We want the strain along [100] under uniaxial stress at which the volume per atom of Al2Ga2BiAs3 (Pm) reaches 26.480 Å³, within 0.010 Å³. GFN1-xTB calculations in tblite 0.8.0 answer this. We can run the calculation only at -1, -0.5, 0, +0.5 and +1 %.

At 0 % the calculation gives 26.386 Å³. Physics points the way here: stretching a crystal usually gives it more volume. With the value too low, we pick +0.5 %. The result is 26.434 Å³. Fit a straight line to the last two points. It predicts the target at about +0.98 %. At +1 %, the nearest setting, we obtain 26.480 Å³. This is close enough. We end the search here.

Read the table from top to bottom to follow the runs as they happened.

```
strain (%)	volume per atom (Å³)
0	26.386
0.5	26.434
1	26.480
```